## Cu3Pd (P4/mmm): search over pressure for a target lattice parameter c

Task: find the pressure at which the lattice parameter c of Cu3Pd (P4/mmm) reached 25.30 Å, within 0.01 Å. Calculations were run with MEAM in LAMMPS. We could run the calculations at 0, 1.5, 3 and 4.5 GPa, and at no other settings.

Started at 0 GPa. Result: 25.38 Å. The value so far was too high. Since pressure usually shortens the lattice parameters, the next run used 1.5 GPa, on the side this pointed to, and gave 25.30 Å. The search ended here, since the result was inside the tolerance. Total: two runs.